We're looking through 9 crystals of space group I-4m2 for a density of 3.75 g/cm³, with a tolerance of 0.06 g/cm³. The density of each candidate is calculated with PET-MAD-S 1.6 in UPET 0.3.1 as we go.

Each candidate comes with a known mean atomic mass:

```
candidate	mean atomic mass (u)
MgCd2SeS2	65.4
Al2InSb2As	81.2
Hf3W2C5	96.3
ZrTiO4	33.8
Zn2CdTe3	104.3
YSc2AlGa4N8	37.3
Ge5Sn	80.3
Sc2SnSe4	74.9
Si3Ge2C	40.3
```

Here is what guides the choice: among crystals of space group I-4m2, a higher mean atomic mass mostly goes with a higher density, going by earlier results.

First up is Sc2SnSe4, at 4.92 g/cm³.

The value is too high. A crystal with a lower mean atomic mass is taken next, MgCd2SeS2 (65.4 u), and gives 4.26 g/cm³.

The result exceeds the target, and the search turns to a lower mean atomic mass. The choice is Si3Ge2C, at 40.3 u, which yields 3.79 g/cm³.

This is the crystal that meets 3.75 g/cm³, and we stop.